This search looks for the share of N replaced by P at which the formation energy of MgZnSi2N4 (P2_1) equals -0.49 eV/atom within 0.02 eV/atom. Each run is a PBE calculation in VASP 6.6.1. The workflow only runs at a fixed set of settings, so I can choose among 0, 37.5, 62.5, 75 and 100 % and no other values.

The run at 0 % comes first and gives -0.99 eV/atom.

Because the first run, at the end of the range, gave a value that was too low, I could only move in one direction. I chose 37.5 % and obtained -0.67 eV/atom.

A straight line through the last two runs reaches the target at about 59 %. The nearest available setting is 62.5 %, which gives -0.50 eV/atom.

The search is complete after three runs, as the result falls within the tolerance.